# A search among crystals that contain phosphorus for a chosen minimum direct gap

We looked for a crystal with a minimum direct gap of 2.13 eV, within 0.07 eV, among 15 crystals that contain phosphorus. Each candidate was calculated in turn with HSE06 in PySCF 2.15.1. Relaxation of the crystal structures had been carried out earlier, with PBEsol.

The table below lists the mean atomic mass of the candidates, which was known before the search began.

```
candidate          mean atomic mass (u)
GaInP2 (P-4m2)                       62
In4As3P (Amm2)                       89
Ga4AsP3 (Amm2)                       56
CdSnP2 (I-42d)                       73
AlIn3AsP3 (P3m1)                     67
AlIn3SbP3 (R3m)                      73
In4SbAsP2 (P-4m2)                    90
Al4AsP3 (P3m1)                       34
Ga4As3P (P-4m2)                      67
In4As3P (P-4m2)                      89
AlIn2As2P (P3m1)                     73
Al4As3P (P-4m2)                      45
AlInP2 (Pmn2_1)                      51
AlBPN (P3m1)                         21
Ga3InP4 (P-4m2)                      56
```

In choosing among the candidates, use was made of earlier results for crystals that contain phosphorus: those with a higher mean atomic mass had mostly shown a smaller minimum direct gap.

The first candidate was In4As3P (Amm2), whose minimum direct gap came out at 0.43 eV. The value lay below the target. The next candidate therefore had a lower mean atomic mass: Al4As3P, with 45 u, which gave 2.22 eV. By a linear estimate through the last two results, the target lay at a mean atomic mass of about 47 u. Of those not yet calculated, AlInP2, at 51 u, came closest. It gave 2.27 eV. For AlInP2, the value moved away from the target rather than toward it. This showed that the mean atomic mass did not decide everything, and the search was continued. Since the result was too high, the search moved to Ga3InP4, a crystal with a higher mean atomic mass of 56 u. Its value was 2.12 eV. With this, the crystal in question had been found, and the search concluded.